### Matching a set longitudinal speed of sound for InI (Cmcm) by varying the pressure

This entry records a search for the pressure that brings the longitudinal speed of sound of InI (Cmcm) to 2.991 km/s, with a tolerance of 0.030 km/s. Each run uses PBEsol in VASP. Results can only be obtained for 0, 1, 2, 3 and 4 GPa.

The initial calculation, at 0 GPa, returns 2.489 km/s. A value below the target from the first run, taken at an end of the range, leaves only one direction open. Next in that direction is 2 GPa, with a result of 2.880 km/s.

On a linear estimate from the two latest runs, the target lies near 2.6 GPa. The nearest setting is 3 GPa, giving 3.011 km/s. This lies within the tolerance, so the search ends here.